This problem asks for the biaxial strain in its plane that brings the maximum zone-centre phonon frequency without LO shift of CuSnO2 (single layer) to 491.03 cm⁻¹, within 4.00 cm⁻¹. Each run is a PET-OMAD-S calculation in UPET. Runs are possible at 0, +0.8, +1.6 and +2.4 %, and at no intermediate or other setting.

The first run, at 0 %, gives 562.29 cm⁻¹. The first run, at the extreme setting, gave a value that was too high, which leaves only one direction open. The run at +0.8 % comes next and yields 538.12 cm⁻¹. Drawing a straight line through the last two points puts the target near +2.36 %. The next run is therefore made at +2.4 %, the nearest available setting, and gives 491.22 cm⁻¹. This lies within the tolerance of the target value, and no further runs are needed.